The goal is the strain along [0001] under uniaxial stress that brings the mean nearest-neighbour distance of TaCo6W (P-6m2) to 2.4733 Å, with a tolerance of 0.0010 Å. The runs use PET-OMat-S in UPET. The available runs cover -3, -2, -1 and 0 % and no other settings.

Starting at 0 %, the calculation gives 2.5002 Å. The current result is too high, and stretching a crystal usually moves its atoms apart. The next run therefore uses -2 % and yields 2.4842 Å. A linear estimate from the last two runs puts the target near -3.4 %. We run at -3 %, the closest available setting, and obtain 2.4727 Å. The result matches the target of 2.4733 Å within the tolerance, and the search stops after three runs.